The question here is at which pressure the lattice parameter a of Al2SeS (R3m) reaches 3.5556 Å, within 0.0030 Å. We answer it with MACE-MPA-0+D3(BJ) calculations in MACE. The settings we can run are 0, 1.5, 3 and 4.5 GPa, and those are the only ones available to us.

Starting at 0 GPa, we get 3.6251 Å. The value so far is too high. We know that pressure usually shortens the lattice parameters, so the next setting should be on the side this points to. That is 1.5 GPa, and it gives 3.5981 Å. The linear estimate from the last two runs is about 3.9 GPa. We take 4.5 GPa, the nearest setting we have, which gives 3.5574 Å. Close enough, so no further runs are needed.